Fermi velocity of MoGe2 (I4/mmm) as a function of biaxial strain in the (001) plane

MoGe2 (I4/mmm): vary biaxial strain in the (001) plane until the Fermi velocity is 4.02 ×10⁵ m/s (tolerance 0.01 ×10⁵ m/s). Calculated with PBE using CP2K 2026.2. Runs are available only at -1, -0.5, 0, +0.5 and +1 %.

First run at 0 % gives 3.96 ×10⁵ m/s. Too low. One run does not show the direction, so a second run at −0.5 %: 4.02 ×10⁵ m/s. The result is close enough to 4.02 ×10⁵ m/s. Search ends.